## The volume per atom of Ni3PdPt4Si8 (Pm) as a function of biaxial strain in the (001) plane: locating the target

For Ni3PdPt4Si8 (Pm), we are looking for the biaxial strain in the (001) plane that gives a volume per atom of 13.846 Å³ within 0.020 Å³. Each run is a MACE-MPA-0 calculation in MACE. Only -2.4, -1.6, -0.8 and 0 % are open to us as settings for the runs.

At 0 %, the starting point, the result is 14.068 Å³.

Our current value is too high, and stretching a crystal usually gives it more volume. That tells us which side to search, so the next setting was -1.6 %, giving 13.858 Å³. That is within the tolerance, so the search ends here after two runs.